For CsCuCl3 (P6_3/mmc), the pressure is sought at which the lattice parameter c comes to 5.9589 Å (within 0.0100 Å). Calculations with PBE in VASP were used for this. Only a fixed set of settings can be used for the runs, namely 0, 1, 2 and 3 GPa.

At 0 GPa, a value of 6.0379 Å is obtained. The value so far is too high. Since pressure usually shortens the lattice parameters, the next run uses 2 GPa, which gives 5.8943 Å. A linear estimate from the last two runs puts the target at about 1.1 GPa. The closest setting available, 1 GPa, was used and gives 5.9585 Å. With this, the tolerance is satisfied and the search was stopped.